**Search among crystals of two elements for a given shear modulus**

This memo covers a search through 12 crystals of two elements for a shear modulus of 27.8 GPa, with a tolerance of 2.0 GPa. I run SevenNet-0 calculations in SevenNet on one candidate at a time. I collected the mean nearest-neighbour distance of the candidates from earlier calculations in the following table.

```
candidate     structure  mean nearest-neighbour distance (Å)
GaN         zinc blende                               1.9684
HfPd5             F-43m                               2.7433
IrO2             rutile                               1.9833
SnS           rock salt                               2.9249
MnAl3        Cu3Au type                               2.7139
NiAu3        Cu3Au type                               2.8493
LaAs          rock salt                               3.0899
KCl           rock salt                               3.1858
YS            rock salt                               2.7706
InP         zinc blende                               2.5795
Ga2Au      antifluorite                               2.6894
LaAs           P6_3/mmc                               3.0215
```

Earlier results for crystals of two elements show that those with a larger mean nearest-neighbour distance mostly have a lower shear modulus. This relation guides the choice among the candidates.

The first calculation, for GaN, gives a shear modulus of 85.0 GPa.

Since the result is above the target, I picked a crystal with a larger mean nearest-neighbour distance: SnS, at 2.9249 Å. It gives 18.5 GPa.

A straight line through the last two points gives a target mean nearest-neighbour distance of roughly 2.7911 Å. Among those left, YS is closest at 2.7706 Å, and its result is 28.4 GPa.

That matches the target of 27.8 GPa, and the search ends after three runs.